Which of 12 crystals of space group P2 has a formation energy of -0.687 eV/atom, within 0.100 eV/atom? I calculated the formation energy with r2SCAN in GPAW 26.7.0, one candidate at a time. Here is the mean atomic mass of each candidate, known in advance:

| candidate | mean atomic mass (u) |
|---|---|
| Si3GeO8 | 23.7 |
| HfSiGeO6 | 41.7 |
| TiNbVSi6 | 40.0 |
| HfTiSi2Ge2 | 71.3 |
| Zn2Cd2TeSe2S | 84.1 |
| Ti3WSi5Ge3 | 57.1 |
| ZrHf2NbO8 | 55.8 |
| TiSiO4 | 23.3 |
| InAu9Sn2 | 177.1 |
| TiSiGeO6 | 27.2 |
| Zn6TeSe3S2 | 68.4 |
| ZrSiGeO6 | 32.0 |

Among crystals of space group P2, earlier results suggest that a higher mean atomic mass mostly goes with a higher formation energy. That gave me a way to choose.

1. First up is HfTiSi2Ge2, with a formation energy of -0.430 eV/atom.
2. That is too high, so next comes a crystal with a lower mean atomic mass: Zn6TeSe3S2, with 68.4 u. It gives -0.650 eV/atom.

With this, the search is over: this crystal is the one I was after.